Task: among 10 crystals of space group P4/mmm that contain tungsten, find one with a degree of spin polarisation near the Fermi level of 36.49 % to within 2.00 %. Candidates are calculated one after another with r2SCAN in VASP 6.6.1. All geometries had been relaxed with PBEsol before this step.

We already have the mean atomic mass for all candidates, listed here:

| candidate | mean atomic mass (u) |
|---|---|
| NiPt2W | 158.2 |
| Ca2CeWS6 | 59.6 |
| Zn2FeW | 92.6 |
| Al5NiW2 | 70.2 |
| CoPtW6 | 169.6 |
| Co7W | 74.5 |
| Mn3Zn4W | 76.3 |
| Al5CoW2 | 70.2 |
| Co6WMo | 79.2 |
| CeWPb2S6 | 93.1 |

Among crystals of space group P4/mmm that contain tungsten, a higher mean atomic mass mostly goes with a lower degree of spin polarisation near the Fermi level in earlier results. We use that to guide the choice.

We started with Al5NiW2. Its degree of spin polarisation near the Fermi level comes out at 66.27 %. The last result is above the target, so the search moves to a higher mean atomic mass. CeWPb2S6, with 93.1 u, gives 35.95 %. That settles it: this is the crystal we were looking for.